### The hunt through films that contain niobium for a given work function

The goal is a crystal with a work function of 4.37 eV, within 0.05 eV, from a pool of 10 films that contain niobium. Calculations with PBE, run in Quantum ESPRESSO, check the candidates one by one.

Earlier calculations give the mean nearest-neighbour distance of each candidate, as listed below.

| candidate | crystal structure | film | mean nearest-neighbour distance (Å) |
|---|---|---|---|
| HfNbCN(11-20) | R3m | 8.0 Å | 2.1252 |
| TaNbC2(11-20) | P-6m2 | 4.7 Å | 2.0894 |
| Nb2C(10-10) | CdI2 type | 21.7 Å | 2.1778 |
| NbAl3Pt2(110) | Pmc2_1 | 11.2 Å | 2.5382 |
| NbAl2Ru3(10-10) | P-3m1 | 15.0 Å | 2.5965 |
| Ta2NbGe6(001) | C222 | 13.6 Å | 2.6207 |
| HfNbC2(11-20) | P-6m2 | 6.4 Å | 2.1410 |
| TaNb(010) | Cmme | 9.4 Å | 2.7765 |
| Nb4CN2(100) | I4/mmm | 11.1 Å | 2.1330 |
| Ti3NbN4(110) | P4/mmm | 8.6 Å | 2.0735 |

A pattern from earlier results for films that contain niobium helps here: those whose mean nearest-neighbour distance is larger mostly have a work function that is larger.

The first candidate is TaNbC2(11-20), with a work function of 4.15 eV. The value is below the target, so the next choice is Nb2C(10-10), with a larger mean nearest-neighbour distance of 2.1778 Å, and it gives 3.26 eV. Contrary to the rule of thumb, Nb2C(10-10) lands further from the target, a sign that mean nearest-neighbour distance alone does not decide the outcome. We go on. Since the result is too low, the search turns to NbAl2Ru3(10-10), whose mean nearest-neighbour distance is larger at 2.5965 Å. Its result is 4.36 eV. This is the crystal the search was looking for, found after three runs.